Matching a wanted refractive index within a set of crystals of three elements

Here we search 10 crystals of three elements for a refractive index of 1.90, allowing 0.04. The calculations use r2SCAN in the unnamed plane-wave code and treat one candidate at a time. Before starting, it helps to recall the band gap of the candidates, known from earlier calculations:

| candidate | band gap (eV) |
|---|---|
| Sc2Ge2O7 (C2/m) | 5.1 |
| InAlN2 (C2/m) | 2.0 |
| LuTaO4 (P2/c) | 4.6 |
| Na3NbO8 (I-42m) | 3.2 |
| Al2TeSe4 (I4/m) | 1.7 |
| NaH2N (Fddd) | 2.4 |
| BaSr3O8 (Immm) | 3.3 |
| SrZrO3 (I4/mcm) | 4.2 |
| Ge2SnN4 (I-42d) | 1.5 |
| Mg4ClF7 (Pm) | 5.1 |

Earlier results for crystals of three elements show that those with a larger band gap mostly have a lower refractive index. We use this to guide the choice of candidates.

Our starting candidate is InAlN2. Its refractive index turns out to be 2.57. Since the value is too high, the next candidate should have a larger band gap. We take SrZrO3, with 4.2 eV, which gives 2.06. We are above the target, and a crystal with a larger band gap comes next: LuTaO4, at 4.6 eV. Its result is 2.10. The result for LuTaO4 moved away from the target, against the rule of thumb, so the band gap is not all that counts. We continue the search. We are above the target, and a crystal with a larger band gap comes next: Sc2Ge2O7, at 5.1 eV. Its result is 1.89. With this, the target of 1.90 is met, and the search among the crystals ends.